## Search among crystals of space group P-43m that contain selenium for a given transverse speed of sound

The 8 crystals of space group P-43m that contain selenium considered here are calculated one at a time with PET-OMat-S+D3(BJ) in UPET 0.3.1, until one gives a transverse speed of sound of 1.961 km/s within 0.030 km/s.

The table below lists the mean nearest-neighbour distance for each candidate, taken from earlier calculations.

```
candidate  mean nearest-neighbour distance (Å)
Mg3HgSe4                                 2.576
Cd4Te3Se                                 2.733
Mg4Te3Se                                 2.661
Zn4TeSe3                                 2.485
Mg3PbSe4                                 2.628
Hg4TeSe3                                 2.706
Hg4Te3Se                                 2.756
Zn4Te3Se                                 2.544
```

Among crystals of space group P-43m that contain selenium, a larger mean nearest-neighbour distance has mostly gone with a lower transverse speed of sound in earlier results, and the choice is guided by this.

For Mg4Te3Se, the first candidate, the transverse speed of sound comes out at 1.712 km/s.

With the result below the target, Mg3PbSe4 follows, having a mean nearest-neighbour distance of 2.628 Å, which is smaller. Its result is 0.769 km/s.

Against expectation, the result for Mg3PbSe4 is further off, and the mean nearest-neighbour distance alone cannot be relied upon. With the result below the target, Zn4TeSe3 follows, having a mean nearest-neighbour distance of 2.485 Å, which is smaller. Its result is 2.190 km/s.

The value lies above the target, so Zn4Te3Se, whose mean nearest-neighbour distance of 2.544 Å is larger, is calculated next, giving 1.944 km/s.

With the target of 1.961 km/s met within the tolerance, the search ends here, after four runs, with this crystal.